**Adjustment of pressure toward a set longitudinal speed of sound for Zr (hcp)**

The aim was to find the pressure at which the longitudinal speed of sound of Zr (hcp) reached 4.39 km/s, within 0.01 km/s. Calculations with PET-OMAD-S in UPET 0.3.1 were used. Runs were possible only at 0, 1.5, 3 and 4.5 GPa.

The search started at 0 GPa, which gave 4.32 km/s. The search opened at an extreme setting. The value there was under the target, so the next run moved inward to 3 GPa, which yielded 4.39 km/s. That met the target of 4.39 km/s within the tolerance, which closed the search.